Finding the share of Cu replaced by Pd that gives Cu3AsP (Pmm2) a wanted lattice parameter b

The task: find the share of Cu replaced by Pd at which Cu3AsP (Pmm2) has a lattice parameter b of 3.812 Å, to within 0.020 Å. Each run is a PBEsol calculation in VASP. The choice is limited to 0, 16.7, 66.7, 83.3 and 100 %, the only settings at which runs can be made.

A first run at 16.7 % gives 3.874 Å. We are too high, and a single run says nothing about the direction. So we also run at 83.3 %, which gives 4.122 Å.

From the last two runs, a linear estimate puts the target at about 0 %. At 0 %, the nearest available setting, the result is 3.820 Å. The result is within the tolerance, so no more runs are needed. The search took three runs.